**Selecting a crystal from crystals that contain potassium by its band gap**

The aim of this numerical experiment is to find, among 11 crystals that contain potassium, one whose band gap is 3.8 eV within 0.1 eV. The band gap is calculated with PBEsol in Quantum ESPRESSO, one candidate at a time. The geometries entering the calculations had been obtained earlier by relaxation with PBE.

The following table lists the mean atomic mass of each candidate, which is already known.

```
candidate      structure  mean atomic mass (u)
KScPb2O6            Amm2                  59.4
K3NaTa2Nb2O12      P-4m2                  44.0
KBrO3                R3m                  33.4
K2ZrB2O6            R-3m                  26.1
KInTe2            I4/mcm                 102.3
K3P             P6_3/mmc                  37.1
KNaPd4O6             R3m                  48.6
K2NaNb3O9           P3m1                  34.9
K2ReI6             Fm-3m                 114.0
KScRu2O6            Amm2                  38.2
KAgSnF6            F-43m                  42.2
```

In earlier results for crystals that contain potassium, those with a higher mean atomic mass have mostly shown a smaller band gap, and the selection of candidates relies on this. For KScPb2O6, with which the search opens, the result is 0.0 eV. The result is below the target, so we continue with KBrO3, a candidate with a lower mean atomic mass (33.4 u), and obtain 3.8 eV. This crystal thus meets the target within the tolerance, which concludes the search after two runs.